### Finding a target ionisation energy among films that contain arsenic

Which of these 8 films that contain arsenic has an ionisation energy of 4.852 eV, to within 0.030 eV? We find out by calculating candidates one after another with LDA in PySCF 2.15.1. Before these calculations, the structures were relaxed with a different method, PBEsol. For each candidate, the band gap from earlier calculations is listed below.

```
candidate,crystal structure,film,band gap (eV)
InAs(110),zinc blende,6.4 Å,0.4
AlIn2SbAs2(010),Imm2,8.7 Å,0.7
AlBSbAs(11-20),P3m1,7.5 Å,0.3
Al5As4P(100),Imm2,4.0 Å,2.0
Al2InAs2P(100),I-4m2,8.1 Å,1.0
Al2InAsP2(11-20),P3m1,8.0 Å,1.3
In3As2P(110),C222_1,17.1 Å,0.8
In4AsPN2(100),–,"8 Å, As at the surface",0.9
```

For films that contain arsenic, earlier results point to a trend: the band gap and the ionisation energy mostly rise together. So a larger band gap suggests a higher ionisation energy, and we pick accordingly.

Our first run is on Al5As4P(100), which gives 6.024 eV. The result is above target, so a smaller band gap is called for. In3As2P(110) has 0.8 eV and comes out at 4.956 eV. Linear estimate from the last two results: a band gap of about 0.7 eV. Among the candidates left, AlIn2SbAs2(010) is closest (0.7 eV) and gives 4.871 eV. So this is the one, and the search ends here.